Goal: find, among 8 films with (110) faces, a crystal with an ionisation energy of 5.184 eV, within 0.040 eV. We run BLYP in VASP 6.6.1 on one candidate at a time. For the structures, we started from ones relaxed with PBEsol.

Earlier calculations give us the band gap for each candidate, listed here:

```
candidate        crystal structure                     film  band gap (eV)
AlAs(110)                        –   8 Å, As at the surface           1.27
GaAlN2(110)                 P4/mmm                   10.3 Å           0.63
Al2AsP(110)                      –    8 Å, P at the surface           1.37
Ge(110)                       Ia-3          7.4 Å, H-capped           0.52
Al2SbAs(110)                     –   8 Å, Sb at the surface           0.65
HfPtSn2Te8(110)                  –  11 Å, Hf at the surface           0.30
ScPdSb(110)           half-Heusler                    4.4 Å           0.47
BeSnP2(110)                  I-42d                    3.8 Å           1.04
```

Here's a helpful pattern: among films with (110) faces, the band gap and the ionisation energy tend to rise together. A larger band gap mostly means a higher ionisation energy. Our first calculation is for ScPdSb(110), and it gives 3.724 eV. This is too low. A crystal with a larger band gap is next. This is Al2AsP(110), with a band gap of 1.37 eV. It gives 5.313 eV. A linear estimate from the last two runs points to a band gap of around 1.30 eV. So next is AlAs(110), at 1.27 eV, and the result is 5.155 eV. This one meets the target of 5.184 eV within the tolerance, which makes it the crystal we were after.